## Finding the biaxial strain in the (001) plane that gives Zr2HfTiO8 (P-1) the wanted volume per atom

Here we search for the biaxial strain in the (001) plane that gives Zr2HfTiO8 (P-1) a volume per atom of 12.07 Å³, within 0.04 Å³. Each run is a calculation with MACE-MPA-0 in MACE 0.3.16. The available settings are -3, -1.5, 0, +1.5 and +3 %, and runs can only be done at these values.

At -1.5 %, the first calculation gives 12.27 Å³. Our result is too high, so we need to move the setting. We know that stretching a crystal usually gives it more volume. That points us to -3 %, which gives 12.05 Å³. We have hit the target of 12.07 Å³ closely enough, so no more runs are needed. In total the search took two runs.